## Crystals of four elements screened for a target effective hole mass

Which of the 10 crystals of four elements reaches an effective hole mass of 1.28 mₑ, within 0.03 mₑ? The candidates are calculated in turn with rev-vdW-DF2, using VASP. The crystal structures had been relaxed with PBE before these calculations. The following table gives the band gap of the candidates, as obtained in earlier calculations.

| candidate | band gap (eV) |
|---|---|
| ZrTiPb2O6 (P4mm) | 2.447 |
| Y2Sc3AlN6 (Cm) | 0.295 |
| ScGa3In2N6 (Cm) | 0.964 |
| NbAlPb2O6 (Amm2) | 2.099 |
| BaZrAl2O6 (R32) | 3.047 |
| ZrAl2PbO6 (R32) | 2.252 |
| Y2Sc3GaN6 (Cm) | 0.452 |
| ScAl3In2N6 (Cm) | 1.669 |
| NaLaZr2O6 (I-42m) | 3.663 |
| MgZnPbS3 (Imm2) | 0.657 |

Among crystals of four elements, a larger band gap has mostly been found together with a larger effective hole mass in earlier results. The search makes use of this.

We begin with ZrTiPb2O6, which gives 0.57 mₑ. Since the value lies below the target, NaLaZr2O6 follows, with its larger band gap of 3.663 eV. It yields 1.27 mₑ. This crystal is therefore the one that was sought, and the search ends here.